Which of 13 crystals of space group Pmn2_1 that contain selenium has a shear modulus of 25.2 GPa, within 3.0 GPa? Candidates are calculated one by one, using PBEsol in VASP.

For each candidate, the volume per atom from previous calculations is tabulated below.

| candidate | volume per atom (Å³) |
|---|---|
| Cd2TeSe | 31.1 |
| Cd2SeS | 26.5 |
| LiBiTeSe | 26.8 |
| MgZnSe2 | 24.3 |
| AlInSe2 | 23.9 |
| FeTeSe | 18.1 |
| OsSnSe | 19.4 |
| AlCuSe2 | 21.5 |
| FeSeS | 14.4 |
| In2SeS | 24.4 |
| Zn2TeSe | 25.1 |
| Al2SeS | 24.2 |
| Ag3PSe4 | 23.3 |

The selection draws on earlier results for crystals of space group Pmn2_1 that contain selenium, in which a larger volume per atom has mostly been accompanied by a lower shear modulus.

The first candidate is Al2SeS, with a shear modulus of 14.7 GPa.

Next comes AlInSe2, chosen for its smaller volume per atom of 23.9 Å³ because the last result was too low, and it yields 21.5 GPa.

The value falls short of the target. We therefore moved to Ag3PSe4, whose volume per atom is smaller at 23.3 Å³, and obtained 12.2 GPa.

Ag3PSe4 went the wrong way, against the expected trend. Evidently the volume per atom does not decide the matter alone. Next comes AlCuSe2, chosen for its smaller volume per atom of 21.5 Å³ because the last result was too low, and it yields 26.0 GPa.

That identifies the crystal sought. The search is complete after four runs.